The question here is which share of W replaced by Mo sets the density of AlWO4 (Cmmm) to 6.04 g/cm³, within 0.10 g/cm³, and we answer it with r2SCAN calculations in VASP. Calculations are possible at 0, 33.3, 66.7 and 100 % and at no intermediate or further settings.

The first run, at 0 %, gives 7.66 g/cm³.

A first result above the target at the outermost setting leaves only one direction open. The search therefore turns to 33.3 % and finds 6.80 g/cm³.

From a linear estimate through the last two runs, the target lies at about 63 %. The closest setting we can use is 66.7 %, which gives 5.98 g/cm³.

This is close enough to the target of 6.04 g/cm³, which ends the search after three runs.